Which of 16 crystals that contain silicon has a density of 5.3 g/cm³, within 0.4 g/cm³? The density is calculated with PBEsol in CP2K 2026.2, one candidate at a time.

The mean atomic mass of each candidate is already known and is listed below.

| candidate | mean atomic mass (u) |
|---|---|
| Pt3IrSi4 (Cm) | 111 |
| TaW2Si3Ge3 (I4mm) | 95 |
| Si3Ge4Sn (I-42m) | 62 |
| BaCaSi4 (P-3m1) | 48 |
| Ni2Pt2Si3Ge (Pm) | 83 |
| Co2RuSi6 (P-3m1) | 43 |
| SiO2 (Ima2) | 20 |
| TaWSi3Ge (P4mm) | 87 |
| HfTiSi2S8 (I-4m2) | 45 |
| SiGeO4 (Cm) | 27 |
| V2SiS2N2 (P-6m2) | 32 |
| Hf2TaNbSi4 (Pmmm) | 93 |
| Pt4SiGe3 (Pm) | 128 |
| Pt2Si (P6_3/mmc) | 139 |
| HfRhSi (P-62m) | 103 |
| SiGe2 (I4/mmm) | 58 |

Among crystals that contain silicon, a higher mean atomic mass has mostly gone with a higher density in earlier results. The search uses this as a guide.

For the first candidate, Ni2Pt2Si3Ge, the result is 10.0 g/cm³. HfTiSi2S8 follows, as its mean atomic mass of 45 u is lower and the last result was too high. The result is 3.8 g/cm³. The last two results, joined by a straight line, suggest a mean atomic mass near 54 u. Next is SiGe2 (58 u), the closest remaining, with 5.3 g/cm³. The search is complete, since this crystal's result is within the tolerance.